The volume per atom of In5Ni6Cu (Pmm2) was to be brought to 15.4 Å³, within 0.1 Å³, by choice of the share of In replaced by Au. The runs used PBEsol in VASP 6.6.1. Runs were possible only at the following settings: 0, 40, 60, 80 and 100 %.

The run at 80 % came first and gave 15.2 Å³.

Too low so far. One run alone could not show the direction, and a second was made at 40 %, with 15.7 Å³.

A straight line through the last two runs reached the target at about 64 %. The nearest setting available, 60 %, gave 15.4 Å³.

The result fell within the tolerance, and no further runs were needed.